The question was at which biaxial strain in the (001) plane the density of VAlFe2 (Heusler) reaches 6.700 g/cm³, within 0.009 g/cm³. I answered it with PET-OMat-S calculations in UPET 0.3.1. For the setting itself, the options are limited to -1, -0.5, 0, +0.5 and +1 %.

Starting at 0 %, the calculation gave 6.794 g/cm³. With the current value too high, and given that stretching a crystal usually lowers its density, the sensible next step was +0.5 %. It produced 6.748 g/cm³.

Going by a straight line through the last two points, about +1.02 % should hit the target. The nearest setting, +1 %, gave 6.701 g/cm³. The target is met at +1 %, with 6.701 g/cm³, and the search took three runs.